## Si11Sn (Cm): pressure required for a given volume per atom

Objective: a volume per atom of 21.4 Å³ ± 0.1 Å³ for Si11Sn (Cm), reached by adjusting the pressure. Method: MACE-MPA-0, run in MACE. The available settings are limited to 0, 2, 4, 6 and 8 GPa, and no runs are possible in between.

A first run at 0 GPa gives a value of 23.1 Å³. Status: the value is too high. It is known that pressure lowers the volume per atom. Setting 4 GPa lies on the side this indicates, and its result is 21.9 Å³. By a linear estimate the target lies at about 5.7 GPa. The nearest setting, 6 GPa, is run next and gives 21.4 Å³. The search ends here, since the result is close enough to the target. Total: three runs.

All runs from this section are given below in order of execution.

```
pressure (GPa),volume per atom (Å³)
0,23.1
4,21.9
6,21.4
```